Using MACE with MACE-MPA-0, runs at several settings were made to find the strain along [001] under uniaxial stress at which the volume per atom of Ga2O3 (C2/m) is 10.984 Å³, within 0.010 Å³. Only the settings -2.4, -1.2, 0, +1.2 and +2.4 % were available for the runs.

At 0 %, the first calculation gives 10.929 Å³. It is known that stretching a crystal usually gives it more volume. As the current value was too low, this pointed towards +1.2 %, and that run returned 10.984 Å³. That is within the tolerance, so this run concluded the search.